Among 10 films with (11-20) faces that contain chlorine, we look for one with an electron affinity of 1.74 eV ± 0.10 eV. Candidates are calculated one by one with PBEsol in the unnamed plane-wave code. Known band gaps from earlier calculations, one per candidate:

| candidate | crystal structure | film | band gap (eV) |
|---|---|---|---|
| Cd2H2BrClO2(11-20) | P3m1 | 5.5 Å | 2.6 |
| NaLiCl2(11-20) | R-3m | 9.4 Å | 4.7 |
| CdHClO(11-20) | P6_3mc | 3.7 Å | 3.5 |
| CsNiCl3(11-20) | P6_3/mmc | 7.1 Å | 1.0 |
| Cs2TiBr3Cl3(11-20) | R3m | 7.4 Å | 1.9 |
| Ca2BrCl3(11-20) | P-6m2 | 4.7 Å | 4.7 |
| KClO3(11-20) | R3m | 17.1 Å | 5.1 |
| Li2HCl(11-20) | R-3m | 5.0 Å | 3.3 |
| Ca2NCl(11-20) | R-3m | 5.4 Å | 0.7 |
| Li5NCl2(11-20) | R-3m | 9.0 Å | 1.7 |

Among films with (11-20) faces that contain chlorine, a larger band gap has mostly gone with a smaller electron affinity in earlier results, and the search uses this.

The first candidate is Ca2NCl(11-20), with an electron affinity of 2.13 eV. To bring the value down, the next choice has a larger band gap: CsNiCl3(11-20), with 1.0 eV, giving 4.31 eV. Contrary to what its band gap suggests, the value for CsNiCl3(11-20) moved away from the target. Factors other than the band gap matter, and the search goes on. Since the value exceeds the target, we pick NaLiCl2(11-20), with a larger band gap of 4.7 eV. Its result is 1.70 eV. This crystal is the one that was looked for, so the search ends after three runs.